We ask at which biaxial strain in the (110) plane the electronic permittivity of AgCl (rock salt) reaches 5.495, within 0.004, and answer this with PBEsol calculations in VASP 6.6.1. It should be kept in mind that the calculations were restricted to -3, -1.5, 0, +1.5 and +3 %.

We begin at 0 %, where the calculation yields 5.470.

The value is too low, but with only one point the direction is unclear. A run at -1.5 % gives 5.495. The value falls within the tolerance, and the search stops here, having used two runs.